The volume per atom of crystals of three elements and the search for a target value

The question is which of 13 crystals of three elements reaches a volume per atom of 20.4 Å³, to within 0.8 Å³. Each candidate is calculated in turn using SevenNet-0 in SevenNet 0.13.0. Each candidate's mean atomic mass is known in advance and is given in the following table.

```json
[
  {"candidate": "KAg3Se2", "structure": "C2/m", "mean atomic mass (u)": 86.8},
  {"candidate": "MgGa2O4", "structure": "R3m", "mean atomic mass (u)": 32.5},
  {"candidate": "Al2AsP", "structure": "R3m", "mean atomic mass (u)": 40.0},
  {"candidate": "Na3I2Cl", "structure": "P-3m1", "mean atomic mass (u)": 59.7},
  {"candidate": "AlIn2As3", "structure": "Cm", "mean atomic mass (u)": 80.2},
  {"candidate": "SiGe3O8", "structure": "R-3", "mean atomic mass (u)": 31.2},
  {"candidate": "HfZn3Ga3", "structure": "R-3m", "mean atomic mass (u)": 83.4},
  {"candidate": "TiSiO4", "structure": "Cmcm", "mean atomic mass (u)": 23.3},
  {"candidate": "HfNi2Sb", "structure": "P6_3/mmc", "mean atomic mass (u)": 104.4},
  {"candidate": "Ga2BiAs", "structure": "P3m1", "mean atomic mass (u)": 105.8},
  {"candidate": "AlInTe3", "structure": "P6_3/mmc", "mean atomic mass (u)": 104.9},
  {"candidate": "Ca3PN", "structure": "Pm-3m", "mean atomic mass (u)": 33.0},
  {"candidate": "Rh3Pb2S2", "structure": "R-3m", "mean atomic mass (u)": 112.5}
]
```

For crystals of three elements, earlier results show that a higher mean atomic mass mostly goes with a larger volume per atom, and the choice of candidates followed this trend.

Ga2BiAs is calculated first, with a result of 28.2 Å³. Too high, so a crystal with a lower mean atomic mass is tried: AlIn2As3, at 80.2 u, which gives 27.5 Å³. The value lies above the target. The next candidate, Al2AsP, has a lower mean atomic mass of 40.0 u and gives 22.1 Å³. A straight line through the last two results suggests a mean atomic mass near 27.3 u. Of those remaining, SiGe3O8 (31.2 u) is closest, and it gives 8.5 Å³. A straight line through the last two results puts the target at a mean atomic mass of about 38.9 u. Of the remaining candidates, Ca3PN comes nearest (33.0 u), and it gives 20.9 Å³. This is within the tolerance, and the search ended after five runs with this crystal.